### Choosing biaxial strain in the (001) plane to set the minimum direct gap of ZrHfTi2O8 (I-4)

At which biaxial strain in the (001) plane does the minimum direct gap of ZrHfTi2O8 (I-4) reach 3.266 eV, within 0.006 eV? I answer this with PBE calculations in GPAW. Available settings: 0, +0.5, +1 and +1.5 %. Calculations at other settings are not possible.

Starting at 0 %, I get 3.305 eV.

My first run used the setting at one end of the range, and its result came out too high. That leaves only settings on one side, so I ran +1 % next, which gives 3.224 eV.

A straight line through the last two runs reaches the target at about +0.48 %. The nearest available setting is +0.5 %, which gives 3.266 eV.

The value is close enough to 3.266 eV, so I end the search after three runs.